We screen 8 crystals that contain caesium for a minimum direct gap of 4.9 eV, allowing 0.2 eV, with sequential mBJ calculations in VASP 6.6.1. All calculations use structures that we first relax with PBE. For every candidate, the mean atomic mass is already known and appears in the table below.

| candidate | structure | mean atomic mass (u) |
|---|---|---|
| Cs2KInF6 | Fm-3m | 53.37 |
| Cs2GaAgF6 | Fm-3m | 55.74 |
| CsNaF2 | R-3m | 48.47 |
| Cs2RbGaF6 | Fm-3m | 53.50 |
| CsAgF2 | R-3m | 69.69 |
| Cs2KGaF6 | Fm-3m | 48.86 |
| Cs2NaGaF6 | Fm-3m | 47.25 |
| CsRbMg2F6 | P-6m2 | 38.10 |

The choice of candidates follows a trend seen in earlier results for crystals that contain caesium. In these, a higher mean atomic mass usually comes with a smaller minimum direct gap.

Cs2RbGaF6 comes first, with a calculated minimum direct gap of 8.9 eV. A higher mean atomic mass should lower the result, so we calculate CsAgF2, with 69.69 u, and find 4.1 eV. To bring the value up, we move to Cs2GaAgF6, which has a lower mean atomic mass (55.74 u). Its result is 4.8 eV. This crystal is therefore the one we look for, and the search ends.